Goal: an in-plane stress of 6.8 GPa for Zr3VC4 (Pm-3m), within 1.0 GPa, set by biaxial strain in the (110) plane. All runs are PBEsol calculations in Quantum ESPRESSO. The available settings are limited to -2, -1, +1 and +2 %. No other values can be run.

The first run, at +1 %, gives 5.1 GPa. The current value is too low, and more stretching needs more tensile stress. The search therefore moves to +2 %. The result there is 9.9 GPa. Look at +1 % and +2 %. No other setting lies between them. The target of 6.8 GPa falls between their results. But both results miss the tolerance. So the search ends with +1 % as the closest, at 5.1 GPa. Drawing a straight line between the two results gives about +1.4 %.